We search 11 crystals that contain titanium for an elastic constant C12 of 104 GPa, within 6 GPa. One candidate is calculated at a time, with LDA in SIESTA. Earlier calculations give the volume per atom of every candidate. The values are listed below.

```
candidate         structure  volume per atom (Å³)
TiMnIrGe              F-43m                  12.9
ZrTiSe4               P-3m1                  22.0
HfTiC2               P4/mmm                  11.0
BaTiO3     cubic perovskite                  12.3
TiNiGe         half-Heusler                  14.3
TiNiSn         half-Heusler                  16.5
TiSnBr6               Fm-3m                  37.9
PbTiO3     cubic perovskite                  11.8
TiVN2                 P-3m1                   8.9
SrTiO3     cubic perovskite                  11.5
Sr2TiIrO6            P4/mmm                  11.7
```

The choice follows a trend seen in earlier results for crystals that contain titanium. When the volume per atom is larger, the elastic constant C12 is mostly lower.

Candidate 1 is Sr2TiIrO6, with a result of 168 GPa. Too high. We pick a candidate with a larger volume per atom, ZrTiSe4 (22.0 Å³). The result is 26 GPa. A straight line through the last two results points to a volume per atom of about 16.3 Å³. So TiNiSn, with 16.5 Å³, is next. This gives 100 GPa. This crystal meets the target of 104 GPa. The search ends here.